We determine at what strain along [11-20] under uniaxial stress the volume per atom of Fe (hcp) comes to 9.89 Å³ within a tolerance of 0.01 Å³. The calculations are carried out with PET-OMAD-S in UPET 0.3.1. Runs are available at -1.5, 0, +1.5 and +3 % and at no other setting.

The first run, at 0 %, gives 9.81 Å³.

As the current result is too low and stretching a crystal usually gives it more volume, the search continues on the side this indicates, with +1.5 %. That run gives 9.89 Å³. The result therefore agrees with the target of 9.89 Å³ within the tolerance, and no further runs are needed.